Selecting from films that contain sulfur by their electron affinities

This section searches 10 films that contain sulfur for one with an electron affinity of 4.5 eV, to within 0.1 eV. Candidates are calculated one at a time with PBE in GPAW 26.7.0.

Earlier calculations give the band gap for each candidate, as shown in the following table.

| candidate | crystal structure | film | band gap (eV) |
|---|---|---|---|
| BaS2(010) | C2/c | 9.6 Å | 1.70 |
| Li4SeS(11-20) | R-3m | 6.2 Å | 2.97 |
| InAgS2(11-20) | R-3m | 3.8 Å | 2.70 |
| Hg3TeSeS(11-20) | P3m1 | 6.7 Å | 0.77 |
| ZnHgSeS(11-20) | P3m1 | 8.3 Å | 1.38 |
| TeS3(111) | Im-3m | 9.6 Å | 0.22 |
| ZnS(11-20) | P6_3mc | 3.8 Å | 2.98 |
| CuAgS(010) | Cmcm | 13.7 Å | 0.45 |
| KSbS2(001) | C2/c | 8.9 Å | 1.48 |
| SrS(001) | – | 12 Å, Sr at the surface | 2.59 |

Earlier results for films that contain sulfur indicate that a larger band gap mostly goes together with a smaller electron affinity. The choice of candidates was based on this.

Starting with TeS3(111), the calculated electron affinity is 5.4 eV. With the result too high, Hg3TeSeS(11-20) is chosen next for its larger band gap of 0.77 eV. It gives 4.6 eV. This crystal therefore meets the target of 4.5 eV, and no further candidates need to be examined.